A crystal with a set minimum direct gap among crystals that contain phosphorus

Search among 10 crystals that contain phosphorus for a minimum direct gap of 5.3 eV within 0.2 eV, calculating one candidate at a time with HSE06 in the unnamed code. The input structures are PBE relaxed structures.

Candidates and their known mean atomic mass:

| candidate | structure | mean atomic mass (u) |
|---|---|---|
| Ba2Al4AsP3 | P2_1 | 55.0 |
| Cd2P2O7 | C2/m | 36.3 |
| GaP | wurtzite | 50.3 |
| Al5Sb2P3 | R3m | 47.1 |
| Ga4SbAsP2 | R3m | 67.2 |
| ZnCdP4 | F222 | 50.3 |
| KInP2S7 | C2 | 40.0 |
| GaIn4As2P3 | I-4m2 | 77.2 |
| ScPO4 | I-4 | 23.3 |
| Rb2P3 | Fmmm | 52.8 |

For crystals that contain phosphorus, earlier results link a higher mean atomic mass mostly to a smaller minimum direct gap, which guides the next choice.

1. Start with GaP. Its minimum direct gap is 2.1 eV.
2. The value lies below the target, and a candidate with a lower mean atomic mass is taken: ScPO4 (23.3 u), which gives 6.7 eV.
3. By a straight line through the last two points, the target lies near 31.5 u in mean atomic mass. Cd2P2O7 (36.3 u) is nearest and gives 5.2 eV.

It is within tolerance, so this is the crystal sought.